Mean nearest-neighbour distance of Cs2Se (P6_3/mmc) as a function of pressure

At what pressure does the mean nearest-neighbour distance of Cs2Se (P6_3/mmc) reach 3.6545 Å, within 0.0070 Å? Calculations with PBE in VASP answer this. Only a limited set of settings is available. It consists of 0, 0.5, 1 and 2 GPa.

At 0 GPa, the first run gives 3.6922 Å. Our value is too high. Because pressure usually brings the atoms closer together, the search moves toward 0.5 GPa. That run gives 3.6590 Å. That is close enough to 3.6545 Å. The search stops after two runs.